Memo: effective electron mass requirement and candidate selection among crystals of four elements

Question: which of 12 crystals of four elements has an effective electron mass of 0.473 mₑ, within 0.010 mₑ? The effective electron mass is calculated for one candidate at a time with PBEsol in SIESTA. Below are the candidates with their minimum direct gap, obtained in earlier calculations.

```
candidate,minimum direct gap (eV)
Al2Ga3InN6 (Cm),1.87
Al3CuAs2Se2 (P-4m2),0.97
Y4AlInN6 (P3m1),1.47
SrCaHf2O6 (Fm-3m),3.61
MgGeSeS (R3m),1.13
RbHSO4 (P2_1/c),5.68
ScInCdO4 (R3m),1.25
YAgTeS (R3m),1.60
BaMg2Hg3O6 (C2/m),2.11
CdPb2SeS2 (P-3m1),0.77
Rb2InAgF6 (Fm-3m),1.52
K2AgSbBr6 (Fm-3m),1.88
```

As earlier results for crystals of four elements show, a larger minimum direct gap usually means a larger effective electron mass. Candidates are chosen with this in mind.

1. First up is MgGeSeS, at 0.267 mₑ.
2. With the result too low, the search moves to BaMg2Hg3O6, whose minimum direct gap is 2.11 eV, a larger value. It yields 0.405 mₑ.
3. The value is below target. A larger minimum direct gap should help, so SrCaHf2O6 (minimum direct gap 3.61 eV) was run next and gives 0.469 mₑ.

Since this crystal fits, the search stops after three runs.